## Screening of crystals of space group R3 by band gap

A band gap of 3.7 eV, within 0.1 eV, is the target of this search among 12 crystals of space group R3. For each candidate, the band gap is obtained from a separate LDA calculation in GPAW. The geometries are those obtained from an earlier relaxation with PBE. Known values of the mean atomic mass for the candidates are collected in the table below.

| candidate | mean atomic mass (u) |
|---|---|
| Mg2GeSnO6 | 33.59 |
| ScGaBi2O6 | 62.86 |
| YGaIn2O6 | 48.43 |
| Ni4Si3Ge | 48.96 |
| Al2GaN3 | 27.62 |
| Cd2SiGeO6 | 42.15 |
| Li2MoSnO6 | 32.45 |
| LaRuBi2O6 | 75.39 |
| HfZn2GeO6 | 47.79 |
| YAl2GaO6 | 30.86 |
| Li2GeTeO6 | 31.01 |
| BaTiAlBO6 | 31.90 |

Candidates are selected using a trend found in earlier results for crystals of space group R3: those with a higher mean atomic mass mostly have a smaller band gap.

As the first candidate, LaRuBi2O6 is calculated, and its band gap comes out as 0.0 eV. The last result falls short of the target. A candidate with a lower mean atomic mass is therefore calculated: BaTiAlBO6 (31.90 u), which yields 3.7 eV. The search ends here, since this crystal reaches the target of 3.7 eV within the tolerance after two runs.